For Sc2GaInO6 (P-3m1), we look for the biaxial strain in the (0001) plane that brings the electronic permittivity to 4.72, within 0.01. Each run uses PBEsol in VASP. Here the calculations cover -2, -1, 0, +1 and +2 % and no other settings.

Running first at 0 %, we get 4.78.
We're above the target, but with a single run we can't tell which direction helps. So we run at -2 % and get 4.68.
If we draw a straight line through the last two points, it reaches the target near -1.2 %. We run the closest available setting, -1 %, and get 4.73.
This one lands close enough to 4.72, inside the tolerance, and the search ends.